## Which of the crystals of space group Im-3m has the shear modulus I am after

Question for this entry: which of the 13 crystals of space group Im-3m reaches a shear modulus of 22.8 GPa (within 4.0 GPa)? Each candidate gets its own PET-OMAD-S calculation in UPET 0.3.1. Here is the formation energy of each candidate, as known from earlier work:

| candidate | formation energy (eV/atom) |
|---|---|
| Sc3TiRu4 | -0.56 |
| Al4RhIr3 | -0.97 |
| Li3ScPd4 | -0.56 |
| ScAl3Ir4 | -0.95 |
| AgTe3 | -0.02 |
| Zn7Pt3 | -0.25 |
| AlGa3Ir4 | -0.53 |
| Sr3Ca4La | 0.09 |
| Y3ScCu4 | -0.22 |
| InSb7 | 0.15 |
| Cd7Pt3 | -0.19 |
| TeSe3 | 0.06 |
| Mg4AgAu3 | -0.51 |

Previous results for crystals of space group Im-3m link a higher formation energy with a lower shear modulus in most cases, and I choose the next candidate with that in mind.

1. Candidate 1 is Y3ScCu4. Result: 35.0 GPa.
2. The result is above the target, so I picked AgTe3, with a higher formation energy of -0.02 eV/atom. Result: 20.4 GPa.

That matches 22.8 GPa within tolerance, so I have my crystal.